**Finding the biaxial strain in the (001) plane that gives GeN2 (Pa-3) a target minimum direct gap**

The aim is to find the biaxial strain in the (001) plane that brings the minimum direct gap of GeN2 (Pa-3) to 3.327 eV, with a tolerance of 0.010 eV. Runs were done with r2SCAN in the unnamed plane-wave code. Only a fixed set of settings can be used for the runs, namely 0, +0.5, +1 and +1.5 %.

The first run, at 0 %, gives 3.428 eV. The first run was made at an extreme of the available settings, and its result was too high. Only settings on one side therefore remain, so +1 % was tried next. This gave 3.227 eV.

A linear estimate from the last two runs puts the target at about +0.50 %. The closest setting available, +0.5 %, was used and gives 3.325 eV. The result is close enough to the target of 3.327 eV, and three runs were needed in total.